Calculations with HSE06@PBE in GPAW were used to find the biaxial strain in the (0001) plane at which the band gap of WSeS (P-3m1) came to 1.081 eV, to within 0.005 eV. The crystal structures had been relaxed with PBE+D3(BJ) before these calculations. Runs were available for -1.5, 0, +1.5 and +3 %, and only for these.

Starting at 0 %, the calculation returned 1.158 eV.

The first value exceeded the target, and a second run at +1.5 % was needed to find the direction. It gave 1.143 eV.

The last step went the right way but not far enough, so +3 %, further on, was run next. It gave 1.081 eV.

Since this met the target within the tolerance, the search was complete after three runs.